At which share of P replaced by As does the lattice parameter a of ZnSiP2 (I-42d) hit 5.47 Å, within 0.01 Å? We find out by running PET-OMAD-S calculations in UPET 0.3.1. The choice is restricted to the settings we can actually run, which are 0, 25, 50, 75 and 100 %.

First up is 100 %, giving 5.59 Å. Too high at the very first setting, which was already at the edge of the range. So the search can only continue on one side, and 75 % is the next stop. It returns 5.53 Å.

From the last two runs, a linear estimate lands at about 50 %. The closest setting we can use is 50 %. Result: 5.47 Å. The search ends here, since this is within the tolerance. Total: three runs.